We want a crystal with a work function of 2.1 eV, give or take 0.1 eV, from a set of 15 films with (110) faces. Each candidate gets its own PBEsol calculation in SIESTA. Here is the mean nearest-neighbour distance of each candidate, from earlier calculations.

```
candidate        crystal structure                     film  mean nearest-neighbour distance (Å)
LaScAg2(110)                     –  10 Å, La at the surface                               2.9040
CdO(110)                 rock salt                    5.1 Å                               2.3002
HfAlRu2(110)                     –   9 Å, Al at the surface                               2.6118
NaLi4Ag2Pb(110)                  –   9 Å, Na at the surface                               2.7470
LiIn(110)                CsCl type                    9.4 Å                               2.9550
RuO2(110)                 I4_1/amd                    4.0 Å                               1.9000
Cu(110)                        fcc                    8.9 Å                               2.4675
ZnCu(110)                CsCl type                    8.2 Å                               2.4981
Zn3Ni2Cu(110)               P4/mmm                    7.6 Å                               2.4371
AgSe(110)              zinc blende                    8.3 Å                               2.5611
Lu2ScAg3(110)                    –   7 Å, Lu at the surface                               2.8794
CaLiMg2(110)                P4/mmm                    5.1 Å                               3.0970
LiLu2Pt(110)               Heusler                    7.2 Å                               2.8699
Ni2AuSn(110)                     –   9 Å, Sn at the surface                               2.6056
TiN(110)                 rock salt                    6.0 Å                               2.0063
```

We can use a trend seen before in films with (110) faces: a larger mean nearest-neighbour distance mostly comes with a smaller work function. It points to the next candidate. First up is RuO2(110), with a work function of 4.4 eV. That is above the target. A crystal with a larger mean nearest-neighbour distance should help, so AgSe(110) (2.5611 Å) is next, giving 5.9 eV. With AgSe(110) the result moved further from the target, so the mean nearest-neighbour distance is only a rough guide. We continue. Since the result is too high, we turn to CaLiMg2(110), which has a larger mean nearest-neighbour distance (3.0970 Å). It gives 2.1 eV. That matches 2.1 eV within the tolerance, so this is our crystal.